### Finding a target volume per atom among crystals that contain cadmium

Which of 9 crystals that contain cadmium has a volume per atom of 27.69 Å³, within 0.60 Å³? We calculate the volume per atom with rev-vdW-DF2 in VASP, one candidate at a time. For every candidate, we already know the mean atomic mass, listed here:

```
candidate   structure  mean atomic mass (u)
ZnCdCuO3         P4mm                 48.22
Cd3Br4Cl2         P-1                 80.86
Mg2ZnCdO4        P4mm                 36.30
CdMoTeO6      P-42_1m                 47.99
Li2MgCdF6      P4/mmm                 26.46
CdAg2GeTe4      I-42m                113.90
BeCdH2F2         Cmmm                 26.91
ZnCd2SnO5        P3m1                 54.32
CdCu2PbO4        P4mm                 63.84
```

The choice follows a trend from earlier results for crystals that contain cadmium: those with a higher mean atomic mass mostly have a larger volume per atom.

The first candidate, BeCdH2F2, gives 12.31 Å³.

The value falls short, so the search moves to a higher mean atomic mass. Cd3Br4Cl2, at 80.86 u, returns 27.86 Å³.

This crystal is therefore the one the search looks for.